To find the strain along [010] under uniaxial stress at which TiTa2Nb3C6 (Pm) has a mean nearest-neighbour distance of 2.2133 Å (within 0.0004 Å), I ran a series of PET-OMat-S calculations in UPET 0.3.1. No settings other than -3.6, -2.4, -1.2 and 0 % can be used for the runs.

At −1.2 %, the calculation gives 2.2121 Å. At this point the result is too low. It is known that stretching a crystal usually moves its atoms apart, so the search moves to 0 %. This gives 2.2131 Å. That is close enough to the target of 2.2133 Å, and the search concludes after two runs.